**Selection by Young's modulus within a set of crystals that contain tin**

To determine which of 10 crystals that contain tin has a Young's modulus of 138.04 GPa (tolerance 10.00 GPa), successive PET-OMat-S calculations were performed in UPET 0.3.1, one candidate at a time. Prior calculations have established the mean nearest-neighbour distance of all the candidates, and we summarise them as follows.

| candidate | structure | mean nearest-neighbour distance (Å) |
|---|---|---|
| SnSiO4 | Cmmm | 1.853 |
| CoNiSiSn | P4mm | 2.377 |
| In2NiSn | P4/mmm | 2.869 |
| CaLaSn5Pb | Pmmm | 3.364 |
| SiSnC2 | I-42d | 1.981 |
| Si4GeSn | P-1 | 2.410 |
| SrRu2SnO6 | Fm-3m | 2.148 |
| GeSn | C2/m | 2.767 |
| CuAuSn8 | C222 | 2.815 |
| Si3GeSn2 | Cm | 2.479 |

Among crystals that contain tin, earlier results show that a larger mean nearest-neighbour distance generally goes with a lower Young's modulus. This trend guided the choice of candidates.

For the first candidate, Si4GeSn, the calculation gave 115.64 GPa. With the result below the target, the search moved to CoNiSiSn, whose mean nearest-neighbour distance is smaller at 2.377 Å, and obtained 99.87 GPa. Contrary to the rule of thumb, the value for CoNiSiSn lies further from the target, so the mean nearest-neighbour distance is not all that matters. The search was continued. To raise the value, a candidate with a smaller mean nearest-neighbour distance was selected. SrRu2SnO6, with 2.148 Å, gave 144.51 GPa. As the value lies within the tolerance, this is the crystal sought, found after three runs.